A series of PBEsol calculations with VASP was used to identify the pressure at which the lattice parameter a of LuYAl2O6 (P4/mmm) comes to 3.66 Å, within 0.01 Å. Calculations are available only at the following settings: 0, 4, 8 and 16 GPa.

The first setting, 16 GPa, gives a value of 3.58 Å. It is known that pressure usually shortens the lattice parameters. As the value so far was too low, the search moved to 8 GPa, where the result was 3.62 Å. From a linear estimate based on the last two runs, the target should be reached near 0.0 GPa. The run at 0 GPa, the nearest available setting, gives 3.66 Å. The tolerance is thus satisfied, and the search terminates after three runs.